Which of the crystals that contain silver has the wanted elastic constant C12

Question: which of 12 crystals that contain silver has an elastic constant C12 of 140.48 GPa, within 4.00 GPa? The elastic constant C12 is calculated with MACE-MPA-0 in MACE 0.3.16, one candidate at a time.

Known volumes per atom of the candidates, from earlier calculations:

| candidate | structure | volume per atom (Å³) |
|---|---|---|
| Al6CoAg | P-6m2 | 15.9 |
| NbAg | P4/mmm | 17.7 |
| LaHf2AgO6 | P4/mmm | 13.9 |
| InAgSe2 | P3m1 | 29.3 |
| GaAgHg2Te4 | I-42m | 34.6 |
| NaLi4Ag3S4 | P-43m | 18.7 |
| GaAgSe2 | I-42d | 25.8 |
| ScAl5Ag6O12 | P-31m | 11.9 |
| InAg | CsCl type | 21.3 |
| FeAg | P4/mmm | 15.1 |
| LiAgIr2O6 | R3 | 11.0 |
| TaCo2Ag | P4/mmm | 13.7 |

For crystals that contain silver, a larger volume per atom has mostly gone with a lower elastic constant C12 in earlier results, and the choice follows this. For ScAl5Ag6O12, the first candidate, the elastic constant C12 is 87.13 GPa. The result is below the target. A smaller volume per atom is needed, so LiAgIr2O6 (11.0 Å³) comes next and gives 138.09 GPa. This matches the target of 140.48 GPa, so this crystal is the one sought. The search ends after two runs.